### Finding a given shear modulus among crystals that contain copper

A shear modulus of 34 GPa, within 2 GPa, is sought among 15 crystals that contain copper. The shear modulus of each candidate is obtained separately from a PET-OMAD-S calculation in UPET 0.3.1.

Values of the volume per atom from earlier calculations are available for all candidates and are shown below.

```
candidate,volume per atom (Å³)
CuAg3Ge2S6 (P1),20.58
Zn2BeCu3 (P-3m1),11.48
GaCuTeSe (Cc),24.07
Li2VCuS4 (P-42m),23.02
CuRh3 (P-6m2),13.07
AlNiCu (P3m1),12.05
AlNiCu (Imm2),11.71
ZrCu2Sb2 (P-3m1),20.19
Cu2AgAuSn2 (I4mm),17.68
ScInCu2W4O16 (C2),11.39
SrLaCu4Si4 (Cmmm),16.64
AlGaCu2Se4 (I-4),21.39
AlCuTe2 (I-42d),26.98
Cu3Sn (Cu3Au type),13.83
CuAuSn2 (R3),20.44
```

Among crystals that contain copper, a larger volume per atom has generally gone together with a lower shear modulus in earlier results, which helps to decide which candidate to try.

1. Starting with GaCuTeSe, the calculation gives 24 GPa.
2. As the result is too low, the search moves to a smaller volume per atom and takes AlGaCu2Se4 (21.39 Å³), which comes out at 27 GPa.
3. The last two results, taken on a straight line, point to a volume per atom of about 15.14 Å³, so Cu3Sn is chosen, whose volume per atom of 13.83 Å³ is closest among those left. It gives 35 GPa.

With this the result falls inside the tolerance, which identifies the crystal that was looked for.